# Target mean nearest-neighbour distance of YMn2O4 (C2/c): scan over biaxial strain in the (001) plane

At which biaxial strain in the (001) plane does the mean nearest-neighbour distance of YMn2O4 (C2/c) come to 2.0305 Å, within 0.0010 Å? Runs with PBE in VASP 6.6.1 were made to find out. Runs were possible only at the following settings: -1, 0, +1 and +2 %.

A first run at -1 % gave 2.0142 Å. The value so far was too low. Since stretching a crystal usually moves its atoms apart, the next run used +1 %, which gave 2.0303 Å. The value lay within the tolerance, which ended the search.